**Finding the biaxial strain in the (010) plane that gives InAlSb2 (Cm) a chosen density**

This part searches for a value of the biaxial strain in the (010) plane that brings the density of InAlSb2 (Cm) to 5.086 g/cm³. Results within 0.010 g/cm³ count as a match. The method is PET-MAD-S 1.6, and the program is UPET. Results can be computed for -1.5, -0.75, 0, +0.75 and +1.5 %, but not for any other setting.

A first run is made at 0 %. It gives 4.982 g/cm³. So far the result is too low. Since stretching a crystal usually lowers its density, the next setting should be -0.75 %. The run with -0.75 % gives 5.033 g/cm³. A linear estimate from the last two runs puts the target near -1.53 %. The closest setting I can use is -1.5 %. The result there is 5.081 g/cm³. The result matches 5.086 g/cm³ within the tolerance. So the search stops after three runs.